The minimum direct gap of Al5AsP4 (I-4) should come to 1.636 eV, within 0.020 eV. The question is which biaxial strain in the (001) plane achieves this, and PBE calculations in PySCF 2.15.1 settle it. The atomic positions and cells come from an earlier relaxation with PBEsol. Runs were possible at a fixed set of values, namely -3, -2, -1 and 0 %.

The search begins at 0 %, which gives 2.004 eV.

The first result, from an end of the range, was too high. All remaining settings lie on one side of it. The next choice is -1 %. That run returns 1.889 eV.

Following a straight line through the last two points leads to about -3.2 %. The nearest setting on offer is -3 %, and it yields 1.645 eV.

This result is close enough to the target of 1.636 eV. The search is over after three runs.